**Matching a desired effective electron mass across crystals that contain scandium**

The aim is to identify one of 10 crystals that contain scandium with an effective electron mass of 0.632 mₑ, accurate to 0.030 mₑ, and PBEsol calculations in Quantum ESPRESSO are carried out candidate by candidate. For each of the candidates, the band gap has already been calculated in earlier work, and these values are collected in the table below.

| candidate | band gap (eV) |
|---|---|
| ScPO4 (Cmmm) | 1.215 |
| Sc3Al2GaN6 (Cm) | 2.529 |
| ScInBN3 (P3m1) | 1.143 |
| La2ScAlSe6 (Fm-3m) | 0.696 |
| ScGaIn2N4 (Pm) | 0.953 |
| ScGaSb2 (P3m1) | 0.402 |
| YScGa2N4 (Pm) | 1.712 |
| ScAlCu2O4 (C2/m) | 2.005 |
| Sc2HfSiO7 (Cm) | 4.573 |
| Y2ScGaN4 (R-3m) | 0.504 |

For crystals that contain scandium, earlier results show that the band gap and the effective electron mass mostly rise together, with a larger band gap usually coinciding with a larger effective electron mass, and the search made use of this.

The first calculation, for Sc2HfSiO7, returns 2.238 mₑ.

The value lies above the target, which points to a candidate whose band gap is smaller. For ScPO4, with 1.215 eV, the result is 0.517 mₑ.

On a linear estimate from the two latest results, the target corresponds to a band gap of roughly 1.439 eV, so YScGa2N4 (1.712 eV), the closest of those left, is calculated next and yields 0.280 mₑ.

Contrary to the guiding rule, the result for YScGa2N4 lies further from the target, so factors other than the band gap also play a part. Since the target is undershot, the next candidate is Sc3Al2GaN6, whose band gap is larger at 2.529 eV, and it returns 1.079 mₑ.

A straight line through the last two points indicates a band gap of about 2.072 eV, and ScAlCu2O4, whose band gap of 2.005 eV is the nearest among the rest, returns 0.658 mₑ.

This value matches the target of 0.632 mₑ within the tolerance, so this crystal is the one sought.